**The volume per atom of Al3InO6 (R3) as a function of biaxial strain in the (10-10) plane: search for the target value**

At which biaxial strain in the (10-10) plane does the volume per atom of Al3InO6 (R3) come to 9.542 Å³, within 0.020 Å³? This is answered by PBE calculations carried out in VASP. Runs are restricted to -1.5, -0.75, 0, +0.75 and +1.5 %, and no other settings can be used.

The first run, at 0 %, gives 9.735 Å³. It is known that stretching a crystal usually gives it more volume. With the current value too high, −0.75 % was therefore chosen next, and 9.637 Å³ was obtained. A linear estimate from the last two runs puts the target near −1.48 %. At −1.5 %, the closest setting available, 9.544 Å³ is obtained. Since the target is reached within the tolerance, the search is complete.